At which biaxial strain in the (0001) plane does the band gap of LiSbTe2 (R-3m) come to 0.735 eV, within 0.030 eV? Calculations with LAK in VASP answer this. Before these calculations, all structures had been relaxed with PBE. The accessible settings are limited to -3, -2, -1 and 0 %.

Run 1 at -3 %: 0.685 eV.

The extreme setting used first gave a value below the target, so the search continues on one side only, with -1 %. The result is 0.930 eV.

The target lies between the results at -3 % and -1 %, so the next run is at -2 %, between the two. It gives 0.812 eV.

The results for the adjacent settings -3 % and -2 % enclose 0.735 eV, yet each lies outside the tolerance. The closest result belongs to -3 % and amounts to 0.685 eV. Joining the two results by a straight line gives an estimate of about -2.6 % for the target.